### Tuning the volume per atom of Nb2VRuO8 (Immm) by biaxial strain in the (001) plane

Task: find the biaxial strain in the (001) plane at which the volume per atom of Nb2VRuO8 (Immm) reaches 11.379 Å³, within 0.030 Å³. Calculations with MACE-MPA-0 in MACE answer this. At -2, -1, 0, +1 and +2 % a run is possible, and at no other setting.

Starting at -2 % yields 11.243 Å³. Because stretching a crystal usually gives it more volume, a value that is too low calls for a move toward -1 %. There the result is 11.389 Å³. This lies within the tolerance. Done in two runs.